### Isotropic strain as a means to set the pressure of ZnO (wurtzite)

At which isotropic strain does the pressure of ZnO (wurtzite) come to 8.68 GPa, within 0.70 GPa? This is answered with PBEsol in the unnamed plane-wave code. Values can be obtained at -3, -2.4, -1.8, -1.2 and -0.6 %, but not in between.

At -2.4 %, the first run gives 12.42 GPa.

So far the value is too high. It is known that compressing the lattice raises the pressure. The search therefore moves to -1.8 %, which gives 8.91 GPa. That is within the tolerance, so no further run is needed.